Search over share of Ag replaced by Li for AgCl (rock salt). Goal: bulk modulus = 52.5 GPa within 1.0 GPa. Runs: PBEsol, VASP 6.6.1. Runs are available only at 0, 25, 50, 75 and 100 %.

Run 1, at 75 %: 41.3 GPa. Value too low. Probe at 50 % to find the direction: 46.6 GPa. A line through the last two results gives about 22 %. Nearest setting is 25 %, result 51.8 GPa. 25 % gives 51.8 GPa, which meets the target of 52.5 GPa. Three runs in total.

All runs described above, in the order they were made:

```
share replaced (%),bulk modulus (GPa)
75,41.3
50,46.6
25,51.8
```